We seek a crystal among 9 crystals of four elements with an effective hole mass of 0.30 mₑ, within 0.04 mₑ. The effective hole mass is computed for one candidate at a time. The calculations use r2SCAN in VASP 6.6.1.

The minimum direct gaps below are taken from earlier calculations, one per candidate.

| candidate | structure | minimum direct gap (eV) |
|---|---|---|
| MgCd6Te6Se | Cm | 1.26 |
| La3Ge2N3O4 | I-4m2 | 1.49 |
| BaSr2Ti3O9 | P-3m1 | 2.47 |
| Zn6CdTe4Se3 | R3m | 0.57 |
| CuTeCN | P6_3mc | 1.55 |
| KMgScN2 | P-4m2 | 2.76 |
| Cd4TeSeS2 | Pm | 0.71 |
| NbPb2BiO6 | I4/m | 2.00 |
| Mg2CdSe2S | Cmc2_1 | 2.72 |

For crystals of four elements, minimum direct gaps and effective hole masses mostly rise together in earlier results. So a larger minimum direct gap points to a larger effective hole mass. The choice follows this rule.

First candidate: CuTeCN, with an effective hole mass of 0.38 mₑ. The result lies above the target. So we move to a smaller minimum direct gap. La3Ge2N3O4, with 1.49 eV, gives 1.07 mₑ. La3Ge2N3O4 breaks the rule of thumb. Its result moved away from the target. The minimum direct gap does not settle the matter alone. We keep searching. Since the value lies above the target, we turn to Cd4TeSeS2, whose minimum direct gap is smaller at 0.71 eV. It gives 0.29 mₑ. This crystal meets the target of 0.30 mₑ. The search stops here.